### The shortest interatomic distance of HfS2 (CdI2 type) as a function of biaxial strain in the plane normal to [001]

Using PBE+D3(BJ) in the unnamed code, I searched for the biaxial strain in the plane normal to [001] that brings the shortest interatomic distance of HfS2 (CdI2 type) to 2.544 Å, within 0.002 Å. Runs can be done at -4.02, -0.18, 0 and +1.22 % and at no other setting.

The first run, at 0 %, gave 2.541 Å. The value so far is too low. Since stretching a crystal usually moves its atoms apart, I moved to +1.22 %, which gave 2.550 Å. This search ended without a match. 0 % and +1.22 % are next to each other among the available settings, and their results enclose 2.544 Å, yet both fall outside the tolerance. I record 0 % as the closest, with 2.541 Å. Interpolating linearly between them puts the target at about +0.41 %.